Screening films with (010) faces for a target ionisation energy

This search looks for an ionisation energy of 8.1 eV, within 0.1 eV, among 10 films with (010) faces. Each candidate is calculated in turn, using r2SCAN in VASP 6.6.1. The structures used here come from an earlier relaxation with PBE. Earlier calculations provide the band gap for all candidates, as listed here.

<table>
<tr><th>candidate</th><th>crystal structure</th><th>film</th><th>band gap (eV)</th></tr>
<tr><td>Pb5TeS4(010)</td><td>C2/m</td><td>4.3 Å</td><td>1.887</td></tr>
<tr><td>Li2CuO2(010)</td><td>Immm</td><td>3.7 Å</td><td>1.123</td></tr>
<tr><td>ScInS3(010)</td><td>Cm</td><td>7.6 Å</td><td>1.862</td></tr>
<tr><td>LaBO3(010)</td><td>P2_1/m</td><td>5.1 Å</td><td>4.117</td></tr>
<tr><td>TaPO(010)</td><td>P2_1/c</td><td>5.7 Å</td><td>0.245</td></tr>
<tr><td>TiO2(010)</td><td>Pnma</td><td>7.5 Å</td><td>3.649</td></tr>
<tr><td>GaAlN2(010)</td><td>Pmc2_1</td><td>5.5 Å</td><td>2.545</td></tr>
<tr><td>Al2CO(010)</td><td>Ima2</td><td>7.8 Å</td><td>0.905</td></tr>
<tr><td>Ta2O5(010)</td><td>Cmmm</td><td>19.7 Å</td><td>1.333</td></tr>
<tr><td>LiSbSe2(010)</td><td>Cm</td><td>11.4 Å</td><td>0.830</td></tr>
</table>

The choice follows a trend seen in earlier results for films with (010) faces. When the band gap is larger, the ionisation energy is mostly higher too.

We start with Al2CO(010). It gives 4.3 eV. Below the target, so we move to a larger band gap. TiO2(010) has 3.649 eV and gives 8.1 eV. This is the crystal the search looked for.